We searched for the biaxial strain in the (110) plane at which the density of SiGe2 (I-4m2) equals 4.483 g/cm³ to within 0.010 g/cm³. All runs used PET-MAD-S 1.6 as implemented in UPET. The calculations are limited to -2, -1, 0, +1 and +2 %.

A first calculation at +1 % yielded 4.336 g/cm³. So far the result is too low. It is known that stretching a crystal usually lowers its density. The search therefore moves to 0 %. There the value is 4.385 g/cm³. The last two runs define a straight line that meets the target at roughly -2.0 %. The nearest setting we could use was -2 %, and it gave 4.483 g/cm³. This lies within the tolerance of the target value. No further runs are needed.

The following table summarizes every run in the sequence in which it was carried out.

| strain (%) | density (g/cm³) |
|---|---|
| 1 | 4.336 |
| 0 | 4.385 |
| -2 | 4.483 |